Search for the thickness of a film with (110) faces that brings the mean nearest-neighbour distance of AlAgSe2 (I-42d) to 2.4153 Å, within 0.0008 Å. The values are calculated with PET-OMAD-S in UPET. The calculations can be done at 4.2, 6.3, 8.4 and 10.4 Å and at no other setting.

At 8.4 Å, the first run gives 2.4108 Å. This is too low. One run does not show the direction. A second run at 6.3 Å gives 2.4035 Å. Wrong direction. So 10.4 Å, on the other side, is next. Result: 2.4150 Å. The tolerance is met. The search stops here.